Calculations with LDA in Quantum ESPRESSO were used to find, among 10 crystals that contain sulfur, one whose minimum direct gap is 0.460 eV, within 0.060 eV. One candidate was calculated at a time. The calculations were done on structures that had previously been relaxed with r2SCAN.

The candidates are listed below together with their mean atomic mass, known from before.

```
candidate   structure  mean atomic mass (u)
GaAgTeS    I2_12_12_1                 84.31
Na2GeS3        Cmc2_1                 35.80
CoAsS           P2_13                 55.30
Zn2BeSe2S        Imm2                 54.96
InAgS2          I-42d                 71.70
ScAgTeS    I2_12_12_1                 78.12
LaNbS4         I4_1/a                 60.01
MgPb2SeS2      I4/mmm                 96.97
Ag4SiGeS6          P1                 60.38
ZnCd2HgS4          Pm                 77.38
```

The candidates were chosen with the help of earlier results for crystals that contain sulfur, in which a higher mean atomic mass mostly goes together with a smaller minimum direct gap.

1. The first calculation was done for Ag4SiGeS6 and gave a minimum direct gap of 0.708 eV.
2. The result exceeded the target, and ZnCd2HgS4, whose mean atomic mass was 77.38 u, was chosen for its higher mean atomic mass. It gave 0.486 eV.

This lies within the tolerance, and the search was stopped after two runs, with this crystal as the result.